The aim here is to find the biaxial strain in the (10-10) plane at which ZnO (wurtzite) has a volume per atom of 11.50 Å³, to within 0.02 Å³, using r2SCAN in the unnamed plane-wave code. We can run calculations at -3, -2, -1 and 0 %, and at no other settings.

We start at 0 %, which gives 11.81 Å³. So far the value is too high. Since stretching a crystal usually gives it more volume, the next run moves to the side that this points to, with -1 %, and gives 11.71 Å³.

A linear estimate through the two most recent results points to about -3.1 %. At -3 %, the nearest setting available, we get 11.50 Å³. This meets the tolerance, and the search ends here, having taken three runs in total.